Locating the biaxial strain in the (001) plane at which SiGeO4 (Cmmm) attains a target strain normal to the plane

At which biaxial strain in the (001) plane does the strain normal to the plane of SiGeO4 (Cmmm) come to 1.3 %, within 0.2 %? This question is addressed by PBEsol calculations performed with VASP 6.6.1. The search is restricted to the discrete settings -3, -1.5, +1.5 and +3 %.

At +1.5 %, the first run returns -0.8 %. The present value is too low. Because a crystal that is stretched in a plane usually gets thinner across it, the appropriate next setting is -3 %, and this yields 1.9 %.

The last two runs, joined by a straight line, indicate a setting of about -2.0 %. The nearest available choice is -1.5 %, returning 0.9 %. The target of 1.3 % lies between the results for the adjacent settings -3 % and -1.5 %, yet neither falls within the tolerance. The closer of the two is -1.5 %, at 0.9 %, and linear interpolation places the target at approximately -2.1 %.